Here the question is which of 15 films that contain silicon reaches a work function of 3.3 eV, within 0.1 eV. We answer it by calculating one candidate after another with PBEsol in Quantum ESPRESSO. Earlier calculations supply the mean nearest-neighbour distance for all candidates, and the table below lists them.

| candidate | crystal structure | film | mean nearest-neighbour distance (Å) |
|---|---|---|---|
| TiNiSi2(100) | Pmn2_1 | 5.7 Å | 2.39 |
| LaSi(010) | Pnma | 7.9 Å | 2.74 |
| PdSi(001) | P2_13 | 9.7 Å | 2.47 |
| BaSrSi4(100) | I-4m2 | 6.7 Å | 2.62 |
| PdPtSi(010) | Amm2 | 14.9 Å | 2.41 |
| Pd2SiGe(100) | Pmn2_1 | 6.9 Å | 2.41 |
| MnSi(001) | P2_13 | 8.9 Å | 2.31 |
| ZrTiSi4(110) | F222 | 4.2 Å | 2.46 |
| SiC3(11-20) | R3m | 8.5 Å | 1.58 |
| HfTa2Si6(001) | C222 | 13.3 Å | 2.58 |
| Zr2Si(100) | I4/mcm | 9.8 Å | 2.71 |
| Si13Pb2(001) | – | 10 Å, Pb at the surface | 2.49 |
| CoNi2PtSi4(010) | – | 12 Å, Pt at the surface | 2.28 |
| W2MoSi6(001) | Fmmm | 20.4 Å | 2.55 |
| Nb3W3Si8As4(001) | – | 12 Å, As at the surface | 2.61 |

The choice follows a trend from earlier results for films that contain silicon: those with a larger mean nearest-neighbour distance mostly have a smaller work function.

We begin with PdSi(001) and obtain 4.7 eV.

Since the value is too high, the search moves to Zr2Si(100), whose mean nearest-neighbour distance is larger at 2.71 Å. Its result is 2.9 eV.

A linear estimate calls for a mean nearest-neighbour distance of about 2.66 Å. The nearest candidate still untried is BaSrSi4(100), at 2.62 Å, and its result is 3.3 eV.

This matches the target of 3.3 eV, and the search stops after three runs.